Which of 9 crystals that contain beryllium has an effective hole mass of 0.9 mₑ, within 0.1 mₑ? I calculate the effective hole mass with WC in GPAW, one candidate at a time. For the structures themselves I relied on a prior relaxation with PBEsol.

I start from the minimum direct gap of each candidate, known from earlier calculations:

\begin{tabular}{lr}
\hline
candidate & minimum direct gap (eV) \\
\hline
Be2HgS3 (P3m1) & 1.05 \\
BeO (wurtzite) & 7.45 \\
ZnBe2Cd3Se6 (P1) & 1.23 \\
Be2CdN2 (P-3m1) & 1.56 \\
CaBe2N2 (P-3m1) & 2.85 \\
Zn2BeS3 (Imm2) & 2.85 \\
MgBe2N2 (P-3m1) & 5.07 \\
BeCd2Te2Se (I-4m2) & 0.92 \\
ZnBe2N2 (P-3m1) & 3.57 \\
\hline
\end{tabular}

Within crystals that contain beryllium, the earlier data show that a larger minimum direct gap usually means a larger effective hole mass. This guides which crystal I look at next.

I begin the search with ZnBe2N2 and obtain an effective hole mass of 0.6 mₑ. Too low, so the next candidate should have a larger minimum direct gap. I pick BeO, with 7.45 eV, which gives 0.9 mₑ. With this crystal I have found the one with 0.9 mₑ, after two runs in all.